Here we search for the share of Al replaced by Ga that gives AlAgS2 (P3m1) a lattice parameter a of 3.494 Å, within 0.002 Å. Each run is a calculation with PBEsol in VASP. For this question, the runs are limited to 0, 33.3, 66.7 and 100 %. Other settings cannot be computed here.

We start at 100 % and get 3.544 Å. Here is what we know so far: the first run used the end of the range, and its value is too high. The remaining settings all lie on one side of it. Trying 33.3 % next, we get 3.513 Å. The value moved towards the target but did not reach it, so we continue to 0 % and get 3.495 Å. We have hit the target of 3.494 Å closely enough, so no more runs are needed. In total the search took three runs.

For an overview, the following table collects all the runs in the order they were carried out.

```
share replaced (%)  a (Å)
100                 3.544
33.3                3.513
0                   3.495
```